## Searching crystals that contain gallium for a chosen band gap

Candidates are calculated one after another until one has a band gap of 0.557 eV, within 0.080 eV. The pool holds 10 crystals that contain gallium. The method is PBE in CP2K.

Already known for all candidates is the mean atomic mass. It appears in the table.

| candidate | structure | mean atomic mass (u) |
|---|---|---|
| AlGa5PN5 | Cm | 39.7 |
| Y4GaN5 | R3m | 49.5 |
| AlGa3Sb2As2 | P3m1 | 78.7 |
| Ga4SiO8 | C2/m | 33.5 |
| Hf2Ga2InN5 | R-3m | 68.1 |
| LaGaSe3 | R3c | 89.1 |
| AlGaIn3Sb5 | Cm | 105.0 |
| AlGa4N5 | Imm2 | 37.6 |
| Ga3InP4 | Cm | 56.0 |
| Al3Ga2As2P3 | Imm2 | 46.3 |

Earlier results for crystals that contain gallium show a trend. Those with a higher mean atomic mass mostly have a smaller band gap. This guides the choice of candidate.

1. The search starts with Ga4SiO8. The result is 2.229 eV.
2. The target is lower. Hence AlGa3Sb2As2 is tried, whose mean atomic mass is higher at 78.7 u. Its value is 0.000 eV.
3. The last two results, joined by a straight line, suggest a mean atomic mass of about 67.4 u. Among those left, Hf2Ga2InN5 (68.1 u) is closest, and it gives 0.566 eV.

With this result the search is complete after three runs. This crystal is the answer.